Calculations with PBEsol in Quantum ESPRESSO 7.5 are made for one candidate at a time to find which of 12 films that contain calcium has an ionisation energy of 3.0 eV to within 0.2 eV. Earlier calculations give the following values of band gap for the candidates.

```
candidate        crystal structure    film  band gap (eV)
Ca3SeS2(11-20)               P-6m2  10.0 Å           1.96
SrCa3O4(11-20)                R-3m   6.9 Å           2.24
CaSO4(100)                    Cmcm  10.5 Å           5.69
Ca2SbBr(11-20)               P-6m2   7.9 Å           1.13
CaMgSi(001)                   Pnma   8.2 Å           0.21
CaAlInO4(11-20)                R3m   5.1 Å           1.76
CaMgO2(10-10)                 R-3m   5.5 Å           2.23
CaLi2GeO4(100)               I-42m   7.7 Å           3.45
Ba2CaB2O6(100)                C2/m   8.4 Å           3.08
Ca3BN3(110)                 P4/mmm   5.0 Å           0.92
Ca3AsN(001)                   Pnma  10.0 Å           0.46
CaMgS2(11-20)                 R-3m   5.7 Å           1.48
```

For films that contain calcium, earlier results link a larger band gap to a mostly higher ionisation energy. The next candidate is chosen on that basis.

The first candidate is CaAlInO4(11-20). Its ionisation energy comes out as 5.1 eV. This is too high, so a crystal with a smaller band gap is next: CaMgSi(001), with 0.21 eV. It gives 2.7 eV. A straight line through the two latest points meets the target near a band gap of 0.40 eV, so Ca3AsN(001) (0.46 eV) is chosen. Result: 2.1 eV. Ca3AsN(001) deviates from the expected trend: its value moved away from the target. Band gap alone does not determine the outcome. Continuing. Since the result is below target, Ca2SbBr(11-20) is chosen for its larger band gap of 1.13 eV. It gives 3.9 eV. By a linear estimate the target corresponds to a band gap of about 0.79 eV. The nearest remaining candidate, Ca3BN3(110) (0.92 eV), gives 2.9 eV. This crystal meets the target, and no further candidates need to be checked.